# Finding the biaxial strain in its plane that sets the film height of GaSe (single layer)

Here the biaxial strain in its plane is varied until the film height of GaSe (single layer) lies within 0.01 Å of 4.63 Å. Every run uses r2SCAN and the program VASP 6.6.1. We are restricted to the settings 0, +1, +2 and +4 %, since runs are possible at these and at no others.

The first run, at 0 %, gives 4.75 Å. The opening run, at an extreme setting, gave too high a value. That leaves settings on a single side. Next is +2 %, with a result of 4.69 Å. The straight line through the last pair of points crosses the target at about +4.0 %, so the next run is at +4 %, the nearest setting. It yields 4.62 Å. The run at +4 %, giving 4.62 Å, satisfies the condition, and the search ends after three runs.